Which pressure gives HfCl3 (P6_3/mcm) a lattice parameter c of 5.8966 Å, within 0.0030 Å? We find out by calculation with r2SCAN+D3(BJ) in GPAW. Only the settings 0, 0.5, 1, 1.5 and 2 GPa are open to us.

We begin at 0.5 GPa. The result is 5.9132 Å. At this point the value is too high. A known fact helps here: pressure usually shortens the lattice parameters. It points the search toward 1.5 GPa. The value for 1.5 GPa is 5.8808 Å. By a linear estimate, the target lies at about 1.01 GPa. The nearest setting available is 1 GPa, which yields 5.8965 Å. This falls within the tolerance. No further runs are needed.